Which of 16 tin-doped crystals that contain carbon has a substitution energy of −1.577 eV, within 0.300 eV? We calculate substitution energy for one candidate at a time, at the PBEsol level with VASP.

For each candidate, the distance to the site's neighbours from earlier calculations is shown below.

| candidate | crystal structure | defect | mean distance to neighbours (Å) |
|---|---|---|---|
| Zr2HfCN2 | P3m1 | Sn-doped, cell of 24 atoms | 2.3546 |
| Hf2Ti6CN7 | I4/mmm | Sn-doped, cell of 32 atoms | 2.1923 |
| NbC | rock salt | Sn-doped, cell of 32 atoms | 2.2562 |
| Cr2AlC | P6_3/mmc | Sn-doped, cell of 32 atoms | 2.7600 |
| La3AlC | Pm-3m | Sn-doped, cell of 40 atoms | 3.6475 |
| Ge2PbC3 | P3m1 | Sn-doped, cell of 24 atoms | 2.1789 |
| Ti4CN | Cmmm | Sn-doped, cell of 24 atoms | 2.3209 |
| Ti4AlSbC2 | P-6m2 | Sn-doped, cell of 32 atoms | 3.0140 |
| HfTaNb2C4 | P4/mmm | Sn-doped, cell of 32 atoms | 2.2911 |
| Zr2Hf2CN3 | R-3m | Sn-doped, cell of 32 atoms | 2.3766 |
| TaC | rock salt | Sn-doped, cell of 32 atoms | 2.2523 |
| Hf2TiCN2 | P-3m1 | Sn-doped, cell of 24 atoms | 2.2705 |
| ZrTiCN | R3m | Sn-doped, cell of 28 atoms | 2.2712 |
| HfTi3C2N2 | P4/mmm | Sn-doped, cell of 32 atoms | 2.2421 |
| Nb2InC | P6_3/mmc | Sn-doped, cell of 32 atoms | 3.0759 |
| TiNbAlC | P-6m2 | Sn-doped, cell of 32 atoms | 2.9792 |

For tin-doped crystals that contain carbon, earlier results show that a larger distance to the site's neighbours mostly goes with a lower substitution energy. This trend guides the choice of the next candidate.

1. We begin with Sn-doped Ge2PbC3, obtaining 0.424 eV.
2. A larger distance to the site's neighbours is needed, and Sn-doped Zr2Hf2CN3 (2.3766 Å) is calculated next, returning 6.329 eV.
3. The result for Sn-doped Zr2Hf2CN3 moved away from the target, against the rule of thumb, so distance to the site's neighbours is not the only factor. The search continues. Next is Sn-doped La3AlC, whose distance to the site's neighbours of 3.6475 Å is larger. Its result is −1.688 eV.

This identifies the crystal sought, which concludes the search.